In this example, runs with PBEsol in VASP are made at different settings of pressure until the mean nearest-neighbour distance of TiRu (CsCl type) lies within 0.0010 Å of 2.6202 Å. Runs can be carried out at 0, 1.5, 3, 4.5 and 6 GPa, and at no other setting.

At 0 GPa, the starting point, the result is 2.6367 Å. Result so far: too high. Physical basis for the next step: pressure usually brings the atoms closer together. Next setting: 1.5 GPa, giving 2.6311 Å. From a linear estimate based on the last two runs, the target should be reached at roughly 4.4 GPa. The nearest available setting is 4.5 GPa, so the next run is made there. It gives 2.6204 Å. The target is reached within the tolerance after three runs, and the search ends here.

For reference, the runs described so far are listed below in chronological order.

```
pressure (GPa)	mean nearest-neighbour distance (Å)
0	2.6367
1.5	2.6311
4.5	2.6204
```